Question: which of 9 crystals that contain titanium has a shear modulus of 99.93 GPa, within 5.00 GPa? Method: PET-OMat-S in UPET 0.3.1, one candidate per run. The formation energies of the candidates come from earlier calculations. They are as follows.

\begin{tabular}{lrr}
\hline
candidate & structure & formation energy (eV/atom) \\
\hline
TiAlAg & P6\_3/mmc & -0.18 \\
Ti4CoIr7 & C2/m & -0.41 \\
Hf3Ti2Ge3 & P6\_3/mcm & -0.74 \\
TiTa4Al18W & Cmmm & -0.30 \\
ZrTi2WC4 & R-3m & -0.65 \\
ZrTiGe2 & Pmma & -0.53 \\
Ti2Ta2VN5 & P-6m2 & -1.32 \\
Ti6AlBSb & P-6 & -0.44 \\
TiNb3Al2Ru6 & P-3m1 & -0.56 \\
\hline
\end{tabular}

Among crystals that contain titanium, those with a higher formation energy mostly have a lower shear modulus. The search uses this as a guide. The search starts with Ti6AlBSb. The result is 75.70 GPa. Below the target. The search turns to TiNb3Al2Ru6, whose formation energy is -0.56 eV/atom, a lower value. Its result is 101.60 GPa. The crystal meets the target. No further candidates are needed.